**Searching among crystals with the half-Heusler structure for a prescribed Fermi velocity**

Which of 14 crystals with the half-Heusler structure has a Fermi velocity of 10.744 ×10⁵ m/s, within 0.300 ×10⁵ m/s? Calculations with PBEsol in CP2K answer this, one candidate at a time.

Earlier calculations provide the volume per atom for every candidate, as collected below.

```
candidate  volume per atom (Å³)
ZnAuAs                     19.2
MnPdSb                     19.8
MnNiSb                     16.9
MnCoSb                     16.2
MgPtSb                     21.2
ZnHgAs                     22.2
MgCuSn                     20.4
HfRuSi                     17.9
CoNiSi                     12.5
AgHgO                      16.3
InNiSn                     19.9
CoMoSi                     13.9
MgAgSn                     23.3
NiPtSi                     14.3
```

Earlier results for crystals with the half-Heusler structure show that those with a larger volume per atom mostly have a higher Fermi velocity as well, and this guides the choice among the candidates.

The search starts with ZnHgAs, and the result is 7.342 ×10⁵ m/s. To raise the result, a crystal with a larger volume per atom is chosen, namely MgAgSn at 23.3 Å³, and it yields 10.607 ×10⁵ m/s. That agrees with 10.744 ×10⁵ m/s within the tolerance, so this crystal is the one we were looking for.